**Search of crystals of space group Cm by mean nearest-neighbour distance**

Which of 11 crystals of space group Cm has a mean nearest-neighbour distance of 2.53 Å, within 0.04 Å? The mean nearest-neighbour distance is calculated for one candidate at a time, with revPBE+D3(BJ) in CP2K.

For every candidate, the mean atomic mass is already available:

| candidate | mean atomic mass (u) |
|---|---|
| AlB2AsN2 | 25.3 |
| Ge2SnPbAs2P2 | 85.4 |
| GeSnAsP | 74.3 |
| KNO2 | 21.3 |
| AlInS3 | 47.6 |
| In6Te2C3S | 84.4 |
| Al6As2PN3 | 32.1 |
| GaAlP2 | 39.7 |
| AlIn2AsP2 | 65.6 |
| BiSb3Te3Se2S | 114.7 |
| In4SbAs2P | 95.2 |

Earlier results for crystals of space group Cm show that a higher mean atomic mass mostly goes with a larger mean nearest-neighbour distance. We use this to choose.

1. AlInS3 is calculated first. Its mean nearest-neighbour distance is 2.40 Å.
2. Below the target. The next candidate, AlIn2AsP2, has a higher mean atomic mass of 65.6 u. It gives 2.44 Å.
3. From the last two results, a straight line points to a mean atomic mass near 106.1 u. BiSb3Te3Se2S is nearest among the rest, at 114.7 u. It gives 2.87 Å.
4. The last two results give a straight line. The target lies at a mean atomic mass of about 75.9 u. Of the candidates left, GeSnAsP is closest (74.3 u). It gives 2.54 Å.

This is the crystal we were looking for.